**Search for a specific mean nearest-neighbour distance among crystals that contain antimony**

To find a mean nearest-neighbour distance of 1.9527 Å, within 0.0300 Å, among 14 crystals that contain antimony, I ran SevenNet-l3i5 calculations in SevenNet 0.13.0 for one candidate after another.

Each candidate's mean atomic mass, which was available beforehand, is given below.

```
candidate       structure  mean atomic mass (u)
Al3GaSb2P2          P-4m2                 57.02
GaTlSb2             P-4m2                129.41
Li2Ag2Sn2Sb3As       Fmm2                 90.72
AgSbSe2              P3m1                 96.89
Ga5InSb3As2P           Cm                 84.13
Al2GaInSb4            R3m                 90.69
La4BiSb              Cmmm                147.73
AuSn2Sb2             Aea2                135.58
TaNbSb2O10             Pm                 48.38
KMgSb              P4/nmm                 61.72
AlB6Sb7                R3                 67.44
Al3InSb3As            R3m                 79.50
TlSbTe2              R-3m                145.34
CoNiSbAs             P3m1                 78.58
```

For crystals that contain antimony, previous results indicate that the mean atomic mass and the mean nearest-neighbour distance tend to rise together: where the mean atomic mass is higher, the mean nearest-neighbour distance is mostly larger as well. This informs the order of candidates.

For the first candidate, Al2GaInSb4, the mean nearest-neighbour distance comes out as 2.7102 Å. The value is too high. Moving to a lower mean atomic mass, the next candidate was Al3GaSb2P2, with 57.02 u, and it gave 2.4942 Å. That is too high, so the next candidate should have a lower mean atomic mass: TaNbSb2O10, at 48.38 u. It gave 1.9520 Å. With this result, the crystal sought has been found, after three runs.